We look for the pressure that brings the lattice parameter b of Al4Ga4AsN7 (Pm) to 3.2154 Å within 0.0020 Å, calculating with PET-OMat-S in UPET 0.3.1. Calculations are available only at the following settings: 0, 1.5, 3 and 4.5 GPa.

We begin at 0 GPa, which yields 3.2218 Å. The value so far is too high. Since pressure usually shortens the lattice parameters, the next run moves to 1.5 GPa, which gives 3.2104 Å. Settings 0 GPa and 1.5 GPa are adjacent, and their results enclose the target of 3.2154 Å. Both miss it by more than the tolerance. The best available choice is 1.5 GPa, which gives 3.2104 Å. A straight line between the two points crosses the target near 0.8 GPa.